Here we search among 14 crystals that contain magnesium for one with an effective hole mass of 0.880 mₑ, within 0.030 mₑ. Each candidate is calculated in turn with r2SCAN in Quantum ESPRESSO. The calculations start from structures that had already been relaxed with PBEsol. Earlier calculations provide the minimum direct gap of every candidate. We collect them in the following table.

| candidate | minimum direct gap (eV) |
|---|---|
| MgZnHgS3 (P3m1) | 1.21 |
| MgCd2S3 (P3m1) | 1.97 |
| MgS (P6_3mc) | 4.09 |
| MgMoN2 (P6_3/mmc) | 1.82 |
| BaMg2P2 (P-3m1) | 2.13 |
| MgS (rock salt) | 4.67 |
| Mg3P2 (P-3m1) | 2.42 |
| MgCdHgS3 (P3m1) | 1.02 |
| CsMgF3 (cubic perovskite) | 8.03 |
| MgHg3S4 (Pm) | 0.50 |
| MgBeHgS3 (P3m1) | 1.62 |
| MgZn2Cd3S6 (P3m1) | 1.88 |
| MgAl2C2 (P-3m1) | 3.35 |
| La2MgTiO6 (P4/mmm) | 2.36 |

Among crystals that contain magnesium, a larger minimum direct gap has mostly gone together with a larger effective hole mass in earlier results. This helps us decide which candidate to try.

Our first choice is MgMoN2. Its effective hole mass is 0.411 mₑ. Since this falls short, the next candidate should have a larger minimum direct gap. We take MgS (rock salt), with 4.67 eV, and get 0.520 mₑ. To bring the result up, we choose CsMgF3, whose minimum direct gap is larger at 8.03 eV. The calculation gives 1.303 mₑ. After three runs, the search stops without finding the crystal. The rule behind the search places its minimum direct gap between 4.67 eV and 8.03 eV, and no candidate left untried has a value there. The nearest we came was MgS (rock salt), with 0.520 mₑ.